Among 11 crystals of space group P6/mmm, I want the one whose volume per atom comes to 15.2 Å³ within 0.9 Å³. The volume per atom is calculated with RPBE in VASP, candidate by candidate. The mean atomic mass of each candidate, known before the search:

\begin{tabular}{lr}
\hline
candidate & mean atomic mass (u) \\
\hline
Ba & 137.33 \\
Te & 127.60 \\
TlBi2 & 207.45 \\
Hf & 178.49 \\
Re & 186.21 \\
CeRh3B2 & 78.41 \\
Au & 196.97 \\
Ni & 58.69 \\
TaN & 97.48 \\
Rh & 102.91 \\
Ge & 72.63 \\
\hline
\end{tabular}

For crystals of space group P6/mmm, earlier results suggest that the volume per atom is mostly larger where the mean atomic mass is higher. I pick candidates on that basis. Run 1 is Au, giving 18.9 Å³. Too high, so next a crystal with a lower mean atomic mass: Re, at 186.21 u. It gives 15.3 Å³. It matches 15.2 Å³ within the tolerance, so this is the crystal I wanted.